# Finding the right volume per atom among crystals that contain silicon

The goal was to find, among 9 crystals that contain silicon, a crystal with a volume per atom of 10.62 Å³, give or take 0.40 Å³. Candidates were calculated one by one with PBE in CP2K. For each candidate, the mean atomic mass was known beforehand:

```
candidate    structure  mean atomic mass (u)
Au2SiP2           Cmcm                    97
ZrTaSiGe          Pmm2                    93
Si2Ge3Pb5           Cm                   131
SiGePbO6            P2                    45
Pd3PtRu2Si3       Amm2                    89
Si2Ge3SnPbC         Pm                    76
Ni2Ru2Si3Ge         Pm                    60
WSiAs           P4/nmm                    96
Hf2SiGeO8         C2/m                    49
```

Previous calculations on crystals that contain silicon had shown a tendency for the volume per atom to be larger when the mean atomic mass was higher. That tendency guided which candidate came next.

The calculation for WSiAs, the first candidate, gave 15.66 Å³. Since the value was above the target, Pd3PtRu2Si3 was tried next, with a lower mean atomic mass of 89 u. The result was 14.49 Å³. The last two points, on a straight line, placed the target at a mean atomic mass of about 66 u. Among those left, Ni2Ru2Si3Ge with 60 u came closest. Its result was 13.37 Å³. Too high, and the search moved to a lower mean atomic mass, choosing Hf2SiGeO8 (49 u), which gave 10.78 Å³. With that result, the search had found its crystal after four runs.